Among 11 crystals of space group C2/m, a crystal with a minimum direct gap of 3.5 eV (tolerance 0.2 eV) is sought. Candidates are calculated one after the other with G0W0@r2SCAN using VASP. The geometries used here had been relaxed with HSE06.

The candidates are listed below together with their known mean atomic mass.

```json
[
  {"candidate": "LaAlAu2O4", "mean atomic mass (u)": 78},
  {"candidate": "LaGaAu2O4", "mean atomic mass (u)": 83},
  {"candidate": "La2ScAlO6", "mean atomic mass (u)": 45},
  {"candidate": "CdPb5S6", "mean atomic mass (u)": 112},
  {"candidate": "LaInAu2O4", "mean atomic mass (u)": 89},
  {"candidate": "Ti3Pb2O8", "mean atomic mass (u)": 53},
  {"candidate": "LaScAu2O4", "mean atomic mass (u)": 80},
  {"candidate": "CdSn5S6", "mean atomic mass (u)": 75},
  {"candidate": "La2ScInO6", "mean atomic mass (u)": 53},
  {"candidate": "Mg5CdS6", "mean atomic mass (u)": 36},
  {"candidate": "La2ScGaO6", "mean atomic mass (u)": 49}
]
```

For crystals of space group C2/m, a smaller minimum direct gap has mostly been found together with a higher mean atomic mass in earlier results, and candidates are chosen on this basis.

The first crystal calculated is LaInAu2O4, with a minimum direct gap of 2.8 eV. Since the result is too low, a lower mean atomic mass is required. The candidate LaScAu2O4 (80 u) gives 3.6 eV. The target, 3.5 eV, is met by this crystal, which is therefore the one sought.